The task: find, among 14 crystals that contain copper, a crystal whose formation energy is -0.6615 eV/atom within 0.0600 eV/atom. We run r2SCAN in the unnamed plane-wave code, one candidate at a time.

The table shows the mean nearest-neighbour distance of every candidate, taken from earlier calculations.

| candidate | mean nearest-neighbour distance (Å) |
|---|---|
| LuCuO2 (R-3m) | 1.9191 |
| CuGe2As3 (Cc) | 2.3721 |
| Nb3Cu (Cmmm) | 2.7070 |
| Ni2CuIr3 (P3m1) | 2.5604 |
| ZnCu2SiS4 (Pmn2_1) | 2.1994 |
| TaCu3S4 (I-42m) | 2.2945 |
| Cu2HgSnS4 (Pmn2_1) | 2.3518 |
| Cu2GeSnO6 (R3) | 1.9480 |
| Cu4AgSn (F-43m) | 2.6050 |
| TaAl2Cu (P4/mmm) | 2.7305 |
| Cu2AuSn (P3m1) | 2.5950 |
| Co3Cu5 (P-6m2) | 2.3442 |
| Ti2CuRu (P2_1/m) | 2.4973 |
| Cu6GeSn (Pmm2) | 2.5878 |

In earlier results for crystals that contain copper, the formation energy was mostly higher where the mean nearest-neighbour distance was larger. This tells us which candidate to try next.

1. For Cu2HgSnS4, the first candidate, the formation energy is -0.4017 eV/atom.
2. Too high, which points to a smaller mean nearest-neighbour distance. TaCu3S4, at 2.2945 Å, gives -0.6818 eV/atom.

That matches the target -0.6615 eV/atom within the tolerance, so this is the crystal we wanted.